## Finding the pressure that gives TiSi2SnO8 (P3) a target density

For TiSi2SnO8 (P3), the pressure is changed until the density comes to 2.78 g/cm³, within 0.02 g/cm³. Method: PBEsol. Program: ABINIT 10.8.3. Runs are available only at 0, 1.5, 3 and 4.5 GPa.

First run: 0 GPa, giving 2.54 g/cm³.

The value so far is too low. Since pressure raises the density, the next setting is 1.5 GPa. It gives 2.67 g/cm³.

By a straight line through the last two results, the target lies near 2.8 GPa. So the next run is at 3 GPa. It gives 2.78 g/cm³.

That is close enough to 2.78 g/cm³. Search done after three runs.